Finding the share of Ru replaced by Al that gives ScRu (CsCl type) a chosen lattice parameter a

At which share of Ru replaced by Al does the lattice parameter a of ScRu (CsCl type) come to 3.213 Å, within 0.008 Å? Calculations with PBE in VASP give the answer. Results can be looked up for the settings 0, 25, 75 and 100 %, but not for any intermediate setting.

Starting at 100 %, we obtain 3.381 Å. The first run was made at an extreme setting, and the result was above the target. Only one side of the range is left to try. With 75 % the value is 3.339 Å. The value moved toward the target, though not far enough. A run further on, at 25 %, gives 3.251 Å. A linear estimate from the last two runs puts the target near 3 %. We use the closest available setting, 0 %, and get 3.212 Å. The result lies within the tolerance, and no further runs are needed.

The runs described so far are summarised below, in the order in which they were made.

```
share replaced (%)  a (Å)
100                 3.381
75                  3.339
25                  3.251
0                   3.212
```